Among crystals that contain calcium, one crystal with the wanted formation energy

Here, 12 crystals that contain calcium are candidates for a formation energy of −3.1864 eV/atom, with a tolerance of 0.1000 eV/atom. Their formation energies are calculated singly with WC, run in GPAW, until one fits.

The table below gives the known mean atomic mass of every candidate.

\begin{tabular}{lr}
\hline
candidate & mean atomic mass (u) \\
\hline
SrCa2AsN (P4/mmm) & 51.34 \\
CaTiO3 (cubic perovskite) & 27.19 \\
SrCa2PN (P4/mmm) & 42.55 \\
CaZnO2 (R3m) & 34.36 \\
CaPbBi2 (P4/mmm) & 166.31 \\
CaCl2 (rutile) & 36.99 \\
CaBe2Ge2 (P4/nmm) & 40.67 \\
CaPd5 (P6/mmm) & 95.36 \\
SrCaF4 (P4/mmm) & 33.95 \\
SrCa2SbN (P4/mmm) & 60.71 \\
Ca2ZrHfS6 (R3) & 54.22 \\
Ca2MgPN (P4/mmm) & 29.89 \\
\hline
\end{tabular}

Among crystals that contain calcium, previous calculations indicate that a higher mean atomic mass usually goes with a higher formation energy. This trend informs which candidate to examine next.

The first candidate is Ca2ZrHfS6, whose formation energy comes out as −1.7684 eV/atom. Too high, then. Moving to a lower mean atomic mass leads to CaTiO3 (27.19 u), for which the calculation returns −3.1675 eV/atom. This is the crystal the search was meant to find, and it took two runs to reach it.